The question is which of 9 crystals of space group P-3m1 reaches a minimum optical phonon frequency of 70 cm⁻¹ within 2 cm⁻¹. Calculations with PET-OMAD-S in UPET 0.3.1 address one candidate at a time.

The mean atomic mass of each candidate is already known:

```
candidate  mean atomic mass (u)
Y3Mg2In                      72
BaMg2As2                     67
Ge2Sn                        88
BaMg2Sb2                     86
BaMg2P2                      50
CaZn2P2                      47
Ba2SnS3                      82
La2S3                        75
La2ScGa9                     79
```

Guide for the choice: in earlier results on crystals of space group P-3m1, those with a higher mean atomic mass mostly had a lower minimum optical phonon frequency.

1. Starting with La2S3, the calculation gives 61 cm⁻¹.
2. Below target. Y3Mg2In, whose mean atomic mass is lower at 72 u, gives 70 cm⁻¹.

This crystal is the one sought. Search complete.